Among 11 crystals of three elements, the workflow seeks one with a refractive index within 0.030 of 1.631, calculating the refractive index with r2SCAN+D4 in the unnamed plane-wave code for one candidate at a time.

The minimum direct gap of every candidate is known from earlier calculations and is listed below.

```
candidate	minimum direct gap (eV)
LiInSe2 (I-42d)	2.1
LiAlSe2 (I-42d)	3.5
SrMg2O3 (Immm)	4.1
AlAuS2 (P6_3/mmc)	2.2
Ca2CdO3 (P-3m1)	3.3
SrCa2O3 (Immm)	3.4
AgGaS2 (I-42d)	1.6
Zn4SeS3 (P-43m)	2.4
Cs4Br3Cl (Im-3m)	5.4
TeH3C4 (P2_1/c)	2.2
RbZnF3 (cubic perovskite)	6.3
```

For crystals of three elements, the refractive index is mostly lower where the minimum direct gap is larger, according to earlier results. The next candidate is chosen on this basis.

Starting with LiAlSe2, the result is 2.142. The result lies above the target, so the search moves to a larger minimum direct gap. Cs4Br3Cl, at 5.4 eV, gives 1.687. Too high. A candidate with a larger minimum direct gap is next, RbZnF3 (6.3 eV), which gives 1.549. The search ended without a match. Based on the results so far and the search rule, the wanted crystal should have a minimum direct gap between 5.4 eV and 6.3 eV, but no untried candidate falls in that range. The closest result was that of Cs4Br3Cl, at 1.687.